## Screening films that contain arsenic for a chosen ionisation energy

With PBEsol in GPAW 26.7.0, the ionisation energy of 8 films that contain arsenic is calculated in turn to find one within 0.02 eV of 5.48 eV. The table lists the band gap of each candidate from earlier calculations.

```
candidate	crystal structure	film	band gap (eV)
Al2AsP(11-20)	R3m	17.7 Å	0.90
GaInBAs3(11-20)	P3m1	7.8 Å	0.71
AlCdAsSe(11-20)	R3m	4.1 Å	2.25
AlBSbAs(11-20)	R3m	7.7 Å	0.55
InBAsP(100)	Pmn2_1	3.7 Å	1.32
AlIn4As2P3(010)	Cm	4.2 Å	1.69
AlB3As2P2(010)	Cm	3.4 Å	1.32
BaZn2As2(101)	I4/mmm	3.9 Å	0.55
```

Earlier results for films that contain arsenic show that those with a larger band gap mostly have a higher ionisation energy. This guides the choice.

The first candidate is BaZn2As2(101), with an ionisation energy of 3.98 eV. The value is too low, so AlCdAsSe(11-20) is tried next for its larger band gap of 2.25 eV. It gives 5.81 eV. The value is too high, so InBAsP(100) is tried next for its smaller band gap of 1.32 eV. It gives 5.47 eV. That meets the target of 5.48 eV, and the search stops after three runs.